Our task is to find the biaxial strain in the (0001) plane at which AlInAs2 (R3m) has an in-plane stress of 2.7 GPa, within 0.3 GPa. Calculations with PBE, run in GPAW 26.7.0, will answer it. We can carry out runs at -2.4, -1.2, +1.2 and +2.4 % and at no other settings.

We begin at -1.2 % and obtain -1.6 GPa. So far the value is too low. Physics gives a clear hint here: more stretching needs more tensile stress. Following that hint, we move to +2.4 % and obtain 2.7 GPa. That is close enough to the target of 2.7 GPa, so we stop.